Which of 9 crystals that contain manganese reaches a formation energy of -0.39 eV/atom, within 0.08 eV/atom? Candidates are calculated one after another with PBE in VASP. Earlier calculations give the mean nearest-neighbour distance for each candidate:

| candidate | structure | mean nearest-neighbour distance (Å) |
|---|---|---|
| Li3Mn | P4/mmm | 2.7758 |
| Mn2FeSn | Ama2 | 2.5142 |
| MnNi2Sb | Heusler | 2.6255 |
| Mn2AlO4 | I4_1/amd | 1.8669 |
| MgV4Mn3O12 | Im-3 | 1.9962 |
| MnPdPt2 | P4mm | 2.7181 |
| MgMnO2 | R-3m | 2.1632 |
| MnCoNiSn | F-43m | 2.6158 |
| TaMnFe4 | P-6m2 | 2.4877 |

The choice is guided by earlier results for crystals that contain manganese: where the mean nearest-neighbour distance is larger, the formation energy is mostly higher as well.

1. Starting with TaMnFe4, the calculated formation energy is -0.09 eV/atom.
2. The value is too high. MgV4Mn3O12, whose mean nearest-neighbour distance is smaller at 1.9962 Å, gives -2.08 eV/atom.
3. The value is too low. MgMnO2, whose mean nearest-neighbour distance is larger at 2.1632 Å, gives -1.98 eV/atom.

The search rule, applied to the data collected, narrows the required mean nearest-neighbour distance to between 2.1632 Å and 2.4877 Å. None of the candidates still untested lies inside these limits. TaMnFe4 came closest, with -0.09 eV/atom. The search is therefore stopped without a crystal that meets the target of -0.39 eV/atom.